We sought, among 8 crystals of four elements, a crystal with a Young's modulus of 121.1 GPa, within 9.0 GPa. The Young's modulus was calculated for one candidate at a time with MACE-MPA-0 in MACE. The table below gives the volume per atom of each candidate, taken from earlier calculations.

| candidate | volume per atom (Å³) |
|---|---|
| TaNbMo2P4 (Amm2) | 14.8 |
| Zr2Nb4C3N3 (P3m1) | 11.5 |
| Al2In4PN5 (P3m1) | 15.7 |
| Co2W2BAs (Pmn2_1) | 11.7 |
| AlGaFe2Co4 (P4/mmm) | 11.8 |
| CoNiRuGe6 (C2/c) | 16.1 |
| Zr2Hf4NbN7 (C2/m) | 11.8 |
| AlGaInP3 (Pc) | 22.7 |

Previous results for crystals of four elements show a general tendency for the Young's modulus to be lower when the volume per atom is larger, and candidates were chosen with this in mind. For TaNbMo2P4, taken first, the result is 322.6 GPa. Being above the target, this result points to a larger volume per atom. AlGaInP3, with 22.7 Å³, was therefore calculated next and gives 99.7 GPa. This is too low, so a crystal with a smaller volume per atom was chosen next: CoNiRuGe6, with a volume per atom of 16.1 Å³. It gives 89.3 GPa. The result for CoNiRuGe6 moved away from the target, contrary to the rule of thumb, so the volume per atom is evidently not the only factor. As the result falls short of the target, we turned to Al2In4PN5, whose volume per atom is smaller (15.7 Å³). The calculated value is 122.9 GPa. This crystal is therefore the one sought, and the search ends here.